Using PBEsol in GPAW 26.7.0, we determined the biaxial strain in the (001) plane required for the density of GaAs (zinc blende) to equal 5.14 g/cm³ within 0.01 g/cm³. Runs are available at 0, +1.5, +3 and +4.5 % and at no other settings.

The first calculation, at +4.5 %, gave 4.99 g/cm³. The next setting, +1.5 %, was selected on physical grounds: the value so far was too low, and stretching a crystal usually lowers its density. This run gave 5.14 g/cm³. With this value inside the tolerance, the search was concluded.